Which of 13 crystals that contain silver has an elastic constant C13 of 48.30 GPa, within 2.00 GPa? To answer this, the elastic constant C13 is calculated candidate by candidate at the PET-MAD-S 1.6 level using UPET 0.3.1. The table below gives the formation energy of each candidate, taken from previous calculations.

\begin{tabular}{lr}
\hline
candidate & formation energy (eV/atom) \\
\hline
Tl2CuAgTe4 (I-4) & -0.1885 \\
AlGaAg2Te4 (P3m1) & -0.2879 \\
Al3Ga3Ag2 (P-4m2) & 0.0635 \\
InCuAg2 (I-4m2) & 0.0392 \\
Sr2Ag2PbAs (P-6m2) & -0.6625 \\
CaAg4SbP (R3m) & -0.3008 \\
Ca3Ag3SbP2 (P-62m) & -0.8312 \\
Zn3Ag3Au2 (P4mm) & -0.1129 \\
Ag2Au2PdSb (P-4m2) & 0.1502 \\
CuAgSn (R-3m) & 0.1088 \\
AgIrRuMo (P3m1) & 0.1950 \\
Zn2Ag3 (R-3m) & 0.0036 \\
Ag2BrF (P4/mmm) & -0.7721 \\
\hline
\end{tabular}

For crystals that contain silver, earlier data suggest that the elastic constant C13 is mostly higher where the formation energy is higher, which is used to direct the search. For the first candidate, Ag2Au2PdSb, the calculated elastic constant C13 is 87.20 GPa. With the value too high, a lower formation energy is sought, and AlGaAg2Te4 (−0.2879 eV/atom) is selected. It returns 29.29 GPa. A straight line through the last two results places the target at a formation energy of about −0.1441 eV/atom. Of the remaining candidates, Zn3Ag3Au2 (−0.1129 eV/atom) comes closest and gives 85.56 GPa. The last two results, joined by a straight line, point to a formation energy of about −0.2288 eV/atom. Among the candidates left, Tl2CuAgTe4 is nearest, with −0.1885 eV/atom, and gives 38.62 GPa. The search concludes without identifying a suitable crystal. The data gathered so far, together with the search criterion, place the required formation energy in the range −0.1885 eV/atom to −0.1129 eV/atom, yet no candidate still awaiting calculation lies in this range. The nearest value, 38.62 GPa, belongs to Tl2CuAgTe4.